At which pressure does the lattice parameter b of CsLuTi2O6 (Amm2) reach 5.59 Å, within 0.01 Å? Calculations with r2SCAN in VASP 6.6.1 answer this. The calculations are limited to 0, 1.5, 3, 4.5 and 6 GPa.

The run at 1.5 GPa comes first and gives 5.66 Å. The current value is too high. Pressure usually shortens the lattice parameters, so 4.5 GPa is the next choice, and it gives 5.61 Å. From a straight line through the last two runs, the estimate is 5.7 GPa. The run at 6 GPa, nearest to it, gives 5.59 Å. That matches 5.59 Å within tolerance, so the search stops here, after three runs.